## Search over biaxial strain in the (0001) plane for a chosen strain normal to the plane of TaWS4 (P-6m2)

A strain normal to the plane of 0.24 %, within 0.02 %, is targeted for TaWS4 (P-6m2) by varying the biaxial strain in the (0001) plane. All runs were made in VASP with PBE+D3(BJ). It should be kept in mind that calculations are possible at -1, -0.5, +0.5 and +1 % and at no other settings.

Starting at −0.5 %, the result is 0.12 %. The value so far is too low. Since a crystal that is stretched in a plane usually gets thinner across it, the next run uses −1 %, which gives 0.24 %. The result is close enough to the target of 0.24 %, and two runs were needed in total.